For Si3N4 (Fd-3m), the biaxial strain in the (001) plane is varied until the calculated electronic permittivity equals 5.314 within 0.004. All runs use PBE in VASP. Calculations are available only at the following settings: -1, -0.5, 0, +0.5 and +1 %.

The starting point is −0.5 %. The result there is 5.273. This is below the target. As a single run does not show in which direction to move, a second run is made at −1 %. It gives 5.254. A linear estimate from the last two runs places the target near +0.58 %. The run is therefore made at +0.5 %, the closest available setting, and gives 5.316. The result agrees with the target of 5.314 within the tolerance, so no further runs are needed.